Question: which thickness of a film with (110) faces gives BaSrO2 (P4/mmm) an electron affinity of 1.289 eV, to within 0.005 eV? Runs with VASP at the PBE+rVV10L level settle it. These calculations use structures relaxed with PBE. No setting other than 5.4, 8.2, 10.9 and 13.6 Å can be run.

Starting at 13.6 Å, we obtain 1.278 eV.

With the first run at an extreme setting and its value too low, the search can only continue to one side. 8.2 Å gives 1.368 eV.

With the target between the values at 8.2 Å and 13.6 Å, a run at 10.9 Å follows, giving 1.290 eV.

The target, 1.289 eV, is met within tolerance, and the search ends.